Using HSE03 in VASP 6.6.1, we look for the share of Br replaced by Cl at which MgZnBr4 (single layer) reaches an ionisation energy of 8.7 eV, allowing 0.1 eV either way. Before these calculations, all structures were relaxed with PBEsol. The available settings are 0, 12.5, 75 and 100 %, and no others can be run.

We start at 12.5 % and get 7.9 eV. That falls short of the target. To see which way to go we need a second run, at 0 %, and it gives 7.8 eV.

Moving the other way, the run at 75 % gives 8.2 eV. That moved in the right direction, just not far enough. The next run is at 100 %, with a result of 8.7 eV. This falls inside the tolerance, so the search is finished.